Among 12 crystals that contain tin, one is sought with a band gap of 1.89 eV, within 0.10 eV. Since each band gap must be calculated with PBE+D3 in Quantum ESPRESSO, the candidates are taken one by one. Before the present calculations, all structures were relaxed with PBEsol. Each candidate's mean atomic mass is available beforehand and is shown in the table.

| candidate | structure | mean atomic mass (u) |
|---|---|---|
| Mg2SnO4 | spinel | 33 |
| GeSn4C3 | Amm2 | 73 |
| SnSe2 | I-42d | 92 |
| SiSn5C6 | P31m | 58 |
| Cu3Ag3Sn2 | Pmm2 | 94 |
| Ge2Sn2Se3S5 | Cm | 65 |
| Si2GeSnO8 | Pm | 31 |
| SnO2 | P3_221 | 50 |
| Cu2ZnSnSe4 | I-4 | 78 |
| GeSn | zinc blende | 96 |
| Si2SnC3 | Cmc2_1 | 35 |
| SrLi2SnS4 | I-42m | 44 |

The choice is guided by earlier results for crystals that contain tin, which show that those with a higher mean atomic mass mostly have a smaller band gap. We begin with GeSn4C3, which gives 0.00 eV. The result falls short of the target. The next candidate therefore has a lower mean atomic mass: Si2GeSnO8 (31 u), which gives 2.37 eV. The last two results indicate, by a linear estimate, a mean atomic mass of roughly 40 u. Among those left, SrLi2SnS4 with 44 u is nearest, and its result is 2.50 eV. Against expectation, the result for SrLi2SnS4 is further from the target than before. Other factors besides the mean atomic mass must play a role. We continue. Since the value lies above the target, SiSn5C6 follows, with its higher mean atomic mass of 58 u. It yields 1.54 eV. A straight line through the last two results puts the target at a mean atomic mass of about 53 u. Of the remaining candidates, SnO2 comes nearest (50 u), and it gives 1.88 eV. This crystal is therefore the one that was sought, and the search ends here.